# The surface energy of films with (001) faces: a screening for a target value

The search covers 12 films with (001) faces. The target is a surface energy of 1.89 J/m² with a tolerance of 0.08 J/m², and each candidate is calculated singly with PBEsol in GPAW. The mean nearest-neighbour distance of every candidate is known from earlier calculations. The following table collects these values.

```
candidate         crystal structure    film  mean nearest-neighbour distance (Å)
SiO2(001)                  P4_32_12   7.0 Å                                1.594
Ta2NbSi2Ge4(001)               C222  13.4 Å                                2.612
Al4SiO8(001)                   C2/m  22.1 Å                                1.776
SnTe2(001)                     Pa-3   3.7 Å                                2.798
CsCl(001)                 rock salt   3.4 Å                                3.444
GaIn2(001)                   I4/mmm  18.9 Å                                3.061
BaI2(001)                      Pnma  10.6 Å                                3.424
Al4GeO8(001)                   C2/m   7.6 Å                                1.793
MgZn2O3(001)                   Immm   9.0 Å                                2.050
AlCoRu(001)                    Cmcm   6.4 Å                                2.436
Ga3Fe(001)                 P4_2/mnm  13.0 Å                                2.378
Mg2ZnO3(001)                 I4/mmm  12.7 Å                                2.099
```

Earlier results for films with (001) faces show that the mean nearest-neighbour distance and the surface energy mostly move in opposite directions. This trend guides the choice of candidates. The calculation begins with MgZn2O3(001) and yields 1.75 J/m². The result is below the target. Moving to a smaller mean nearest-neighbour distance leads to Al4SiO8(001), whose mean nearest-neighbour distance is 1.776 Å. The calculation gives 1.88 J/m². The candidate Al4SiO8(001) gives 1.88 J/m² and so meets the target of 1.89 J/m². In all, two runs were made.